**Screening of films that contain mercury for a given band gap**

From a set of 14 films that contain mercury, a crystal with a band gap of 0.96 eV, within 0.06 eV, is to be found. For this, PBE calculations in VASP 6.6.1 are carried out on one candidate after another.

The following table gives, for each candidate, the mean nearest-neighbour distance taken from earlier calculations.

\begin{tabular}{lrrr}
\hline
candidate & crystal structure & film & mean nearest-neighbour distance (Å) \\
\hline
Hg2TeSe(11-20) & P3m1 & 6.9 Å & 2.7021 \\
MgHg2(110) & I4/mmm & 5.5 Å & 2.9889 \\
Hg3TeS2(110) & – & 7 Å, S at the surface & 2.6559 \\
LiHg3(0001) & P6\_3/mmc & 12.0 Å & 3.0486 \\
Zn2Hg3Te4Se(010) & Cm & 4.5 Å & 2.6063 \\
CdHgSeS(11-20) & R3m & 8.6 Å & 2.5599 \\
Cd3Hg3Te2S4(11-20) & – & 7 Å, S at the surface & 2.6409 \\
Cd3Hg2Te4Se(100) & I-4m2 & 4.6 Å & 2.7409 \\
KHg2(110) & Imma & 6.7 Å & 3.3127 \\
GaHg(001) & P2\_13 & 5.7 Å & 2.8300 \\
HgTe(110) & zinc blende & 14.1 Å & 2.8258 \\
LaMgHg2(110) & Heusler & 7.9 Å & 3.1526 \\
CdHg4Te5(100) & I-4m2 & 9.4 Å & 2.8140 \\
Cd3HgSe2S2(010) & Cm & 4.3 Å & 2.5196 \\
\hline
\end{tabular}

For films that contain mercury, the band gap is mostly smaller where the mean nearest-neighbour distance is larger, according to earlier results. This relation informs the selection.

The search starts with Cd3HgSe2S2(010), for which the calculation gives 2.00 eV. As the value is too high, a candidate with a larger mean nearest-neighbour distance is selected, namely GaHg(001), with 2.8300 Å. Its result is 0.00 eV. A straight line through the last two results puts the target at a mean nearest-neighbour distance of about 2.6810 Å. Of the remaining candidates, Hg2TeSe(11-20) comes closest (2.7021 Å), and it gives 0.98 eV. This result, 0.98 eV for Hg2TeSe(11-20), satisfies the target, and the search concludes.